The question here is which biaxial strain in the (001) plane gives Na2MgZnAs2 (P-4m2) a density of 3.847 g/cm³, within 0.010 g/cm³. We calculate the density with LDA, using SIESTA 5.4.2. Our runs are limited to the settings -2, -1, 0, +1 and +2 %.

At 0 %, our first run yields 3.906 g/cm³. So far the result is too high. We know that stretching a crystal usually lowers its density. This points to +1 %, which yields 3.850 g/cm³. Since the value is within the tolerance, the search ends.